Finding the thickness of a film with (001) faces at which SiO2 (P4_32_12) reaches the wanted minimum direct gap

This report tracks a search for the thickness of a film with (001) faces that brings the minimum direct gap of SiO2 (P4_32_12) to 3.45 eV within 0.02 eV, using PBE+D3 in CP2K. All calculations use structures relaxed with LDA. Only the settings 5.2, 8.6, 12 and 15.5 Å are available for runs.

At 8.6 Å, the first run gives 3.79 eV.

The value is too high, but a single run cannot tell which way to move. At 12 Å we get 3.88 eV.

The last step moved away from the target. At 5.2 Å, on the other side, the result is 3.46 eV.

That lies within tolerance of the target of 3.45 eV. The search ends after three runs.